## Search among crystals that contain aluminium for a target formation energy

Which of 16 crystals that contain aluminium has a formation energy of −2.005 eV/atom, within 0.100 eV/atom? I calculated the formation energy with PBE+U in VASP 6.6.1, one candidate at a time.

I start from the volumes per atom obtained in earlier calculations, which the table below gives for each candidate.

```json
[
  {"candidate": "Ba2AlCoO5 (Imma)", "volume per atom (Å³)": 14.0},
  {"candidate": "GdAlGa2 (R-3m)", "volume per atom (Å³)": 19.9},
  {"candidate": "Gd15Al4Ga (R3)", "volume per atom (Å³)": 28.9},
  {"candidate": "Mg2AlCoO5 (Ima2)", "volume per atom (Å³)": 9.8},
  {"candidate": "VAl3Ag4O8 (R-3m)", "volume per atom (Å³)": 11.2},
  {"candidate": "MnCr2Al3O9 (P2_1)", "volume per atom (Å³)": 10.6},
  {"candidate": "Gd4Al16Ni3 (P4/mmm)", "volume per atom (Å³)": 17.9},
  {"candidate": "Na2AlNiF7 (Imma)", "volume per atom (Å³)": 12.3},
  {"candidate": "Eu3Al4Pt4 (Cmcm)", "volume per atom (Å³)": 22.2},
  {"candidate": "Cr3AlFe2O8 (C2)", "volume per atom (Å³)": 10.8},
  {"candidate": "GdAl4Co (Pmma)", "volume per atom (Å³)": 17.3},
  {"candidate": "TmAl4Ni3O12 (Im-3)", "volume per atom (Å³)": 9.2},
  {"candidate": "AlGaNiO4 (Imma)", "volume per atom (Å³)": 10.2},
  {"candidate": "Eu3Al2As4 (C2/c)", "volume per atom (Å³)": 26.8},
  {"candidate": "V2AlF9 (Cmcm)", "volume per atom (Å³)": 14.9},
  {"candidate": "Gd2AlRu (P6_3cm)", "volume per atom (Å³)": 22.8}
]
```

I relied on a trend seen in earlier results for crystals that contain aluminium: where the volume per atom is larger, the formation energy is mostly higher as well.

For the first candidate, Gd15Al4Ga, the formation energy is −0.150 eV/atom.

That is too high, so I turned next to a crystal with a smaller volume per atom: Gd4Al16Ni3, whose volume per atom is 17.9 Å³. It gives −0.464 eV/atom.

The result lies above the target, so the next candidate was TmAl4Ni3O12, with a smaller volume per atom of 9.2 Å³. Its result is −2.555 eV/atom.

A straight line through the last two results puts the target at a volume per atom of about 11.5 Å³. Of the remaining candidates, VAl3Ag4O8 comes closest (11.2 Å³), and it gives −2.041 eV/atom.

This is the crystal sought, with a value that matches −2.005 eV/atom within the tolerance.